Using PBEsol in CP2K 2026.2, we work through 8 crystals that contain tin, one at a time, in search of an effective electron mass of 0.25 mₑ within 0.01 mₑ. The calculations start from crystal structures relaxed with HSE06.

Earlier calculations give the band gap of each candidate, as the following table lists.

```
candidate   structure  band gap (eV)
Si3Sn3N8         Imm2           1.67
Zn2GeSnO6          R3           1.83
Si2GeSn3N8         Cm           1.28
Cd4SiSnO8        P2/m           0.55
Ba2Sn3O8         C2/m           2.17
SiGe2Sn3N8         Cm           0.89
Ge3Sn3N8         Imm2           0.70
Zn2SiSnO6          R3           2.37
```

Among crystals that contain tin, a larger band gap mostly goes with a larger effective electron mass, according to earlier results. The search uses this to pick the next candidate.

We begin with SiGe2Sn3N8, which gives 0.16 mₑ. Since the result is too low, the next candidate has a larger band gap. We choose Zn2GeSnO6 (1.83 eV) and obtain 0.20 mₑ. The value falls short of the target, so we move to Zn2SiSnO6, whose band gap of 2.37 eV is larger. It gives 0.25 mₑ. With this value within the tolerance, the search has found its crystal after three runs.